AlInO3 (R3m): finding the right biaxial strain in the (0001) plane for a target mean nearest-neighbour distance

Looking for the biaxial strain in the (0001) plane that puts the mean nearest-neighbour distance of AlInO3 (R3m) at 1.9537 Å to within 0.0004 Å, using MACE-MPA-0 calculations in MACE. The available settings are limited to -2.4, -1.2, 0, +1.2 and +2.4 %, and the answer must be sought among these.

First run at +1.2 %: 1.9545 Å. 0 % is the next setting to try, since the current value is too high and stretching a crystal usually moves its atoms apart. It comes out at 1.9536 Å. This falls within the tolerance of the target, and the search ends after two runs.